We search for the pressure that brings the density of InCu2Ag (F-43m) to 9.03 g/cm³, with a tolerance of 0.03 g/cm³. Each run uses PBE in VASP 6.6.1. Only the settings 0, 2, 4, 6 and 8 GPa are available for runs.

The search begins at 2 GPa, with a result of 9.21 g/cm³. The value so far is too high. Since pressure raises the density, the next run uses 0 GPa. It gives 9.03 g/cm³. This falls within the tolerance. The search is complete after two runs.